For NaLiTe2 (P6_3/mmc), the biaxial strain in the (0001) plane is sought at which the in-plane stress comes to -0.4 GPa (within 0.1 GPa). The runs use MACE-MPA-0 in MACE. Only the settings -1.5, -0.75, +0.75 and +1.5 % are available for runs.

First run: +1.5 %, giving 0.8 GPa.

So far the value is too high, and more stretching needs more tensile stress. Hence the next run uses +0.75 %. Result: 0.4 GPa.

A straight line through the last two runs reaches the target at about -0.75 %. The nearest available setting is -0.75 %, which gives -0.4 GPa.

That is within the tolerance. The search stops here, after three runs.